Films that contain cadmium: search by ionisation energy

This section searches 16 films that contain cadmium for an ionisation energy of 5.128 eV within 0.050 eV, calculating one candidate after another with PBEsol in GPAW. The atomic positions and cell shapes come from an earlier relaxation with PBE. The band gap of each candidate is known from earlier calculations and is listed below.

\begin{tabular}{lrrr}
\hline
candidate & crystal structure & film & band gap (eV) \\
\hline
MgCd3Te2Se2(11-20) & P3m1 & 11.3 Å & 1.36 \\
CdTe(11-20) & wurtzite & 11.7 Å & 1.35 \\
Cd2AsBr(11-20) & P3m1 & 9.0 Å & 0.82 \\
ZnCdTe2(11-20) & R3m & 4.5 Å & 2.28 \\
Zn2Cd2Hg2Te3S3(010) & – & 9 Å, S at the surface & 0.67 \\
SrCdPbP2(0001) & – & 15 Å, Pb at the surface & 0.33 \\
ZnCdSe2(11-20) & P3m1 & 8.4 Å & 1.65 \\
Cd2TeS(11-20) & R3m & 6.7 Å & 1.45 \\
ZnCdTeSe(11-20) & P3m1 & 8.7 Å & 1.46 \\
CdSO4(100) & Pmn2\_1 & 13.2 Å & 2.54 \\
Cd2HgSeS2(11-20) & P3m1 & 8.5 Å & 1.16 \\
MnCdS2(11-20) & R3m & 8.2 Å & 0.50 \\
Be2Cd2TeS3(11-20) & P3m1 & 9.8 Å & 1.36 \\
CdSnTe3(11-20) & R3m & 8.8 Å & 0.72 \\
CdSnSb2(11-20) & R3m & 4.7 Å & 0.74 \\
Cd2Hg2SeS3(11-20) & P3m1 & 4.3 Å & 1.91 \\
\hline
\end{tabular}

In earlier results for films that contain cadmium, the ionisation energy mostly rises with the band gap: a larger band gap goes with a higher ionisation energy. The candidates are chosen accordingly.

1. The first run, on SrCdPbP2(0001), yields 3.547 eV.
2. The value is below the target, which calls for a larger band gap. ZnCdSe2(11-20), at 1.65 eV, gives 5.875 eV.
3. A straight line through the last two results puts the target at a band gap of about 1.23 eV. Of the crystals left, Cd2HgSeS2(11-20) comes nearest, with 1.16 eV, and gives 5.810 eV.
4. Too high. Next: CdSnTe3(11-20), with a smaller band gap (0.72 eV). Result: 4.743 eV.
5. From a straight line through the two latest results, the band gap sought is about 0.88 eV, so Cd2AsBr(11-20), whose band gap of 0.82 eV is nearest among those remaining, is calculated next. It gives 5.173 eV.

The tolerance is met, and this crystal is the one looked for. The search took five runs.